### Choosing the strain along [010] under uniaxial stress for a target mean nearest-neighbour distance in BaCaTi2O6 (Pmm2)

For BaCaTi2O6 (Pmm2), we search for the strain along [010] under uniaxial stress that gives a mean nearest-neighbour distance of 2.050 Å, with a tolerance of 0.001 Å. The calculations use r2SCAN in VASP 6.6.1. You can pick from 0, +1.5, +3 and +4.5 %, and no other settings are possible for the runs.

At 0 %, our first calculation gives 2.041 Å.

We know that stretching a crystal usually moves its atoms apart. With the current value too low, that points towards +1.5 %, and the run there gives 2.050 Å.

That falls within the tolerance, so the search is finished.